Which biaxial strain in the (010) plane brings the in-plane stress of TiTa2NbC4 (Cm) to 7.949 GPa, within 2.000 GPa, was established by successive PBE calculations with SIESTA. Calculations are available only at -3, -1.5, +1.5 and +3 %, so the search is confined to these settings.

A first run at +3 % produces 17.399 GPa. Because more stretching needs more tensile stress, a result that is too high points to the side of the range where −1.5 % lies, and the run at that setting gave −10.199 GPa. A linear estimate based on the two most recent runs places the target near +1.5 %, so the next calculation is made at +1.5 %, the closest available setting. It yields 9.236 GPa. This is close enough to the target of 7.949 GPa, and the search ended after three runs.